Which of 11 crystals that contain aluminium has an effective hole mass of 0.08 mₑ, to within 0.01 mₑ? I answer it with PBEsol+D3(BJ) in GPAW, one candidate after another. Before these calculations, PBE serves to relax the crystal structures. The table below lists the band gap of each candidate from earlier calculations.

```
candidate      structure  band gap (eV)
Al2In2SbAs2P          C2           0.48
AlGaSbAs      I2_12_12_1           0.54
Al2GaIn2As4P          Cm           0.47
AlInP2             P-4m2           1.51
AlGa2AsP2           P3m1           1.19
GaAl3As4              Pm           1.00
AlGa5N6               Cm           2.09
Al2Ga2InAs4P          Cm           0.65
Al2Ga2SbAs3         Fmm2           0.53
Al4B3P7               Cm           0.73
AlIn2As2P             Cm           0.40
```

Earlier results for crystals that contain aluminium show that those with a larger band gap mostly have a larger effective hole mass, and I use that to guide the choice. First comes AlGa5N6. Its effective hole mass is 0.44 mₑ. Since the result lies above the target, I pick Al2GaIn2As4P, whose band gap is smaller at 0.47 eV. It gives 0.10 mₑ. That is too high, so I take a crystal with a smaller band gap next: AlIn2As2P, whose band gap is 0.40 eV. It gives 0.08 mₑ. This meets the target 0.08 mₑ within the tolerance, and the search ends with this crystal.